We are looking for a crystal among 13 crystals of space group Fm-3m with a band gap of 1.533 eV, give or take 0.200 eV. Each candidate is calculated in turn with WC in FLEUR. The structures used here come from an earlier relaxation with r2SCAN.

Known mean atomic mass of the candidates:

```
candidate,mean atomic mass (u)
Sr2TiRuO6,42.02
WMo3,117.92
Sr2HfSiO6,47.78
Sr2HfSnO6,56.84
Rb2TiCl6,47.94
Au3Si,154.75
K2TaBiO6,56.41
Nb6AlSnC2,72.72
Ba2TiSnO6,53.72
Ge3Sn,84.15
K3Sb,59.76
Ba2MgWO6,57.88
Ni3Sn,73.70
```

In earlier results for crystals of space group Fm-3m, the crystals with a smaller band gap were mostly the ones with a higher mean atomic mass, so we use the mean atomic mass to guide the search.

We start with Ni3Sn, which gives 0.000 eV. Since that falls short, we go for a lower mean atomic mass. Sr2HfSiO6, with a mean atomic mass of 47.78 u, gives 4.267 eV. A linear estimate from the last two results points to a mean atomic mass of roughly 64.39 u. The closest remaining candidate is K3Sb, at 59.76 u, which gives 0.765 eV. From the last two results, a straight line suggests a mean atomic mass of about 57.13 u. Among the remaining crystals, Sr2HfSnO6 with 56.84 u is closest. It gives 3.964 eV. The result is above the target, so we move to a higher mean atomic mass and try Ba2MgWO6, at 57.88 u. It gives 2.889 eV. We stopped here without a match. Going by the results so far and the rule we searched with, the crystal we want should have a mean atomic mass between 57.88 u and 59.76 u, but none of the untried candidates falls in that range. The closest we got was K3Sb, at 0.765 eV.